# Effect of biaxial strain in the (100) plane on the mean nearest-neighbour distance of MnCu2Sn (Cmcm)

Sought here is the biaxial strain in the (100) plane at which MnCu2Sn (Cmcm) attains a mean nearest-neighbour distance of 2.6523 Å, within 0.0004 Å, as calculated with PET-OMat-S in UPET. Calculations can only be run at -2.25, -1.5, -0.75 and 0 %.

At 0 %, the first run gives 2.6511 Å. A value that is too low, from a first run at an extreme setting, leaves settings on one side only. Next in line was -1.5 %, which gave 2.6566 Å. The target lies between the results at -1.5 % and 0 %, so the next run is at -0.75 %, between them. It gives 2.6526 Å. With this, the search is complete after three runs.

The table below gives every run in the order of execution.

```
strain (%)	mean nearest-neighbour distance (Å)
0	2.6511
-1.5	2.6566
-0.75	2.6526
```